Determination of the biaxial strain in the (001) plane that gives FeCoNiPd (P2/m) the required Fermi velocity

The biaxial strain in the (001) plane is varied until the Fermi velocity of FeCoNiPd (P2/m) equals 3.113 ×10⁵ m/s to within 0.007 ×10⁵ m/s. Each run is a calculation with PBEsol in FLEUR. Calculations are available only at the following settings: -0.5, 0, +0.5 and +1 %.

The first run, at 0 %, gives 3.206 ×10⁵ m/s. The result lies above the target. To establish which way the value moves, a further run is made at +0.5 %. It yields 3.161 ×10⁵ m/s. Fitting a straight line to the two most recent runs gives an estimate of about +1.03 %. The nearest setting that can be used is +1 %, where the result is 3.117 ×10⁵ m/s. This is sufficiently close to 3.113 ×10⁵ m/s, and the search concludes at this point.